Here the mean nearest-neighbour distance of InS (Pnnm) should come out at 2.5121 Å, within 0.0050 Å. The unknown is the share of S replaced by Se. We search for it with PBEsol runs in VASP. We can only run the calculations at 0, 12.5, 50, 75 and 100 %.

The first run is at 75 %. It gives 2.5984 Å. The result lies above the target, and one run gives no direction. So we also run at 50 %, which gives 2.5684 Å. A straight line through the last two runs reaches the target at about 3 %. The nearest setting available is 0 %. It gives 2.5155 Å. This is within the tolerance, so the search ends.